To find where the mean nearest-neighbour distance of InSe (C2/m) comes to 2.612 Å, within 0.030 Å, we vary the share of In replaced by Al and calculate each setting with r2SCAN+D4 in the unnamed code. We can compute the crystal only at 0, 25, 50, 75 and 100 %.

A first calculation at 100 % yields 2.452 Å. No setting lies past the first one, and that first run gives a value that is too low. The search therefore turns to the remaining side and tries 75 %, which produces 2.458 Å. Still short of the target, we push on to 25 %, which returns 2.547 Å. The last step went the right way but not far enough, so we move on to 0 %. It gives 2.679 Å. The target of 2.612 Å falls in the gap between neighbouring settings 0 % and 25 %, and both results miss it by more than the tolerance. The search therefore settles on the nearer one, 25 %, with 2.547 Å, and notes that a straight line between the two results meets the target at about 13 %.